Calculations with HSE03 in VASP 6.6.1 are used to find the biaxial strain in its plane at which Bi2TeSeS (single layer) has a band gap of 1.631 eV, to within 0.009 eV. The crystal structures had been relaxed beforehand with PBEsol. No settings other than -1.5, -0.75, 0, +0.75 and +1.5 % were considered in the runs.

The search is started at 0 %, which gives 1.672 eV.

With the value too high and only one run available, the direction is unknown. A second run is therefore made at -1.5 %, giving 1.765 eV.

Linear estimation from the last two results gives about +0.66 %. At +0.75 %, the nearest setting available, 1.627 eV is obtained.

This result lies within the tolerance, so no further runs are made.